# A crystal with a chosen elastic constant C13 from among crystals that contain oxygen

Among 10 crystals that contain oxygen, we look for an elastic constant C13 of 92.61 GPa, allowing 3.00 GPa. Candidates are calculated one after another with MACE-MPA-0 in MACE.

Earlier calculations provide the following volumes per atom for the candidates.

```
candidate,structure,volume per atom (Å³)
AlGaHg2O4,P-3m1,13.23
TaVO4,P-42_1m,11.53
MgAg2C2O6,R-3,11.69
Na3AgO2,R-3c,16.34
AlInO3,R32,10.85
Li2TaAsO6,R3,9.96
LiCuO2,R-3m,8.92
LuScAlInO6,R3,11.75
ZrNiO3,R-3,11.82
LaSc3O6,P3m1,12.62
```

For crystals that contain oxygen, earlier results suggest that the elastic constant C13 is mostly lower where the volume per atom is larger, and the search follows this trend.

The first candidate is AlInO3, with an elastic constant C13 of 109.35 GPa. The result is above the target. Next is LuScAlInO6, with a larger volume per atom of 11.75 Å³, giving 100.40 GPa. The last two results point, on a straight line, to a volume per atom of about 12.53 Å³. The nearest remaining crystal is LaSc3O6, with 12.62 Å³, giving 94.64 GPa. With this result the crystal meets the target of 92.61 GPa, and we stop after three runs.